The task is to find, among 8 crystals that contain cadmium, a crystal with a Debye temperature of 210.0 K give or take 8.0 K. We work through the candidates one by one, using r2SCAN+D3(BJ) in the unnamed code. For each candidate, the volume per atom is already known from earlier calculations. The values are collected in the following table.

```
candidate  structure  volume per atom (Å³)
TiCd2SiO6      Fm-3m                10.053
BeCdSn2P4        I-4                22.196
Na6CdBr8       Fm-3m                26.913
CdTe        wurtzite                34.638
CdSe        wurtzite                28.398
Cd3TeS2        I-4m2                27.930
CdS         wurtzite                25.013
Na6CdI8        Fm-3m                34.127
```

For crystals that contain cadmium, earlier results point to an opposite trend: a larger volume per atom mostly means a lower Debye temperature. That trend guides our choice.

Starting with CdTe, we find a Debye temperature of 156.8 K. That is too low, so next we take a crystal with a smaller volume per atom: Na6CdI8, whose volume per atom is 34.127 Å³. It gives 158.7 K. The result is below the target. We therefore move to a smaller volume per atom and try CdSe (28.398 Å³), which gives 176.4 K. Too low. The next candidate should have a smaller volume per atom, so we pick Na6CdBr8, with 26.913 Å³, and get 205.8 K. So this crystal is the one we were searching for, and we can stop here.